Adjusting volume per atom to obtain a given band gap for NaF (rock salt)

Calculations with RPBE+D4, run in the unnamed plane-wave code, are used to locate the volume per atom at which the band gap of NaF (rock salt) comes to 5.97 eV, with a tolerance of 0.02 eV. Calculations are available at 13.035, 13.307, 13.578, 13.85 and 14.121 Å³ and at no other settings.

Starting at 13.578 Å³ gives a value of 6.18 eV. With only one value, and that one above the target, the direction of the next step is not yet known. A run at 13.307 Å³ is therefore added, giving 6.28 eV.

Drawing a straight line through the two latest points, one expects the target at roughly 14.15 Å³. At 14.121 Å³, the nearest setting available, the calculation gives 5.98 eV. Since this falls within the tolerance, the search is complete.